At what thickness of a film with (10-10) faces does the density of states near the Fermi level of Zr2AlN (P6_3/mmc) reach 0.708 states/eV per atom, to within 0.008 states/eV per atom? This is answered with a series of PBEsol calculations in GPAW. Calculations can be carried out only at 5.6, 8.4, 11.2 and 14 Å, so any answer is restricted to these settings.

The first run, at 11.2 Å, gives 0.667 states/eV per atom.

Too low. A single run cannot indicate the direction of change, so we try 8.4 Å next, which gives 0.706 states/eV per atom.

This lies within the tolerance, so the search ends.